## Tuning the volume per atom of CF4 (C2/c) by pressure

The aim was to find the pressure at which CF4 (C2/c) attained a volume per atom of 10.35 Å³ within 0.10 Å³. Calculations were performed with r2SCAN+D3(BJ) in the unnamed code. Only the settings 0, 1, 2, 3 and 4 GPa were available for the calculations.

The search began at 4 GPa, which gave 10.08 Å³.
Because pressure lowers the volume per atom and the last result was too low, the search proceeded to 2 GPa. This run gave 10.86 Å³.
A linear estimate from the last two runs placed the target near 3.3 GPa. The run at 3 GPa, the closest available setting, yielded 10.42 Å³.
With this value within the tolerance, the search ended.